# Tuning the strain normal to the plane of Ge3SnTe3Se (Cm) by adjusting the biaxial strain in the (001) plane

Our target is a strain normal to the plane of −3.9 % for Ge3SnTe3Se (Cm), within 0.3 %, and the setting to vary is the biaxial strain in the (001) plane. Each run is a SevenNet-0 calculation in SevenNet. Any answer has to come from a short list, since runs are available at -2, -1, +1 and +2 % and nowhere in between.

We begin at −1 %, which yields 0.9 %. So far the value is too high. Since a crystal that is stretched in a plane usually gets thinner across it, the next setting to try is +1 %, which gives −0.9 %. The direction was right but the step too short, so the next run goes further, to +2 %, and yields −4.1 %. That is within the tolerance, so the search stops here.

Here, for completeness, are all the calculations in the order they were done.

| strain (%) | normal strain (%) |
|---|---|
| −1 | 0.9 |
| 1 | −0.9 |
| 2 | −4.1 |